# A target Debye temperature: choosing among crystals of three elements

Here the search runs over crystals, not settings: 15 crystals of three elements, each calculated in turn with PBEsol in VASP 6.6.1, until one has a Debye temperature of 143.3 K within 20.0 K. Each candidate's mean nearest-neighbour distance is known from earlier calculations and is shown below.

| candidate | structure | mean nearest-neighbour distance (Å) |
|---|---|---|
| TiRuTe | half-Heusler | 2.625 |
| LuInO3 | R-3c | 2.067 |
| NbAsO4 | Cmmm | 2.000 |
| Hg2TeSe | R3m | 2.700 |
| Y2Ni3S2 | R-3m | 2.347 |
| Al3PN2 | I-4m2 | 2.000 |
| Si3GeO8 | R-3 | 1.811 |
| Ta2MoB6 | R-3m | 1.970 |
| CdHgS2 | P-4m2 | 2.532 |
| Al5RhW2 | P4/mmm | 2.691 |
| Hf2TiC3 | Immm | 2.235 |
| TiPdSn | half-Heusler | 2.654 |
| K4IBr3 | Pm-3m | 3.347 |
| BeAgSb | P6_3mc | 2.461 |
| LuIn2Si | P4/mmm | 2.984 |

Among crystals of three elements, a larger mean nearest-neighbour distance mostly goes with a lower Debye temperature, according to earlier results. This helps us choose.

Candidate one is TiRuTe, and its Debye temperature is 336.0 K. Since the value is too high, the next candidate has a larger mean nearest-neighbour distance: Hg2TeSe with 2.700 Å, giving 139.5 K. This crystal meets the target within the tolerance, and the search ends after two runs.